Using pressure to adjust the volume per atom of Ga2Pt (antifluorite)

Calculations with PBEsol in CP2K are used to answer one question: at which pressure does Ga2Pt (antifluorite) reach a volume per atom of 16.71 Å³, within 0.03 Å³? Runs can only be made at 0, 2, 4 and 6 GPa.

The search begins at 0 GPa, and this run gives 17.43 Å³. Here the result is too high. Since pressure lowers the volume per atom, we can tell where to look rather than guess. The next run uses 2 GPa, and it yields 17.18 Å³. Following the straight line through the last two runs leads to about 5.8 GPa. So the next run is at 6 GPa, which yields 16.73 Å³. This is within the tolerance of the target, so the search ends after three runs.